Task: find the strain along a shortest lattice vector under uniaxial stress at which MoS2 (single layer) has a maximum zone-centre phonon frequency without LO shift of 453.7 cm⁻¹, within 0.4 cm⁻¹. The runs use PBE in GPAW 26.7.0. The choice of setting is limited to -1.5, 0, +1.5 and +3 %.

The calculation at 0 % comes first. It gives 459.1 cm⁻¹. The value is above the target. The direction is not yet known. A second run at +3 % gives 453.6 cm⁻¹. The value lies within the tolerance, so we stop. By interpolation, the exact value of 453.7 cm⁻¹ lies at about +2.95 %.